## Searching among crystals that contain silicon for a chosen band gap

To find which of 12 crystals that contain silicon reaches a band gap of 3.24 eV within 0.10 eV, candidates are calculated in turn with WC in SIESTA.

Previous calculations supply the mean nearest-neighbour distance of all candidates, as shown in the table below.

```
candidate	mean nearest-neighbour distance (Å)
TiNbV2Si4 (Pmm2)	2.56
Ni3PdSi2Sn2 (Pm)	2.37
TiCoSi (Pnma)	2.38
SiSn3O8 (C2/m)	1.92
LaCo3Si2 (P6/mmm)	2.44
SiGeO4 (I4_1md)	1.80
SiPb2O4 (I4/mmm)	2.05
TiPdSi2 (P2_1/m)	2.43
ZrSiN2O (Cc)	1.74
ZrSiC2 (P6_3mc)	1.98
Si3N4 (P6_3/m)	1.74
WSiSn2O8 (R3m)	1.77
```

Earlier results for crystals that contain silicon show that those with a larger mean nearest-neighbour distance mostly have a smaller band gap. This trend guides the choice of the next candidate.

The first calculation, for SiSn3O8, yields a band gap of 0.77 eV.

The value is below the target. The next candidate therefore has a smaller mean nearest-neighbour distance: ZrSiN2O, at 1.74 Å, gives 3.27 eV.

This crystal meets the requirement, and the search is complete after two runs.